Biaxial strain in the (001) plane and the mean nearest-neighbour distance of TaCo6Mo (P4/mmm)

We look for the biaxial strain in the (001) plane that brings the mean nearest-neighbour distance of TaCo6Mo (P4/mmm) to 2.548 Å (tolerance 0.002 Å), calculating with EAM in LAMMPS. Runs are restricted to 0, +1.5, +3 and +4.5 %, and no other settings can be requested.

The first run, at 0 %, gives 2.583 Å. +3 % is tried next and gives 2.557 Å. It was the only direction left, because the first run used an extreme setting and its value was too high. The last two runs, joined by a straight line, point to about +4.0 %. The closest setting we can use is +4.5 %, giving 2.549 Å. This matches the target of 2.548 Å within tolerance. The search stops after three runs.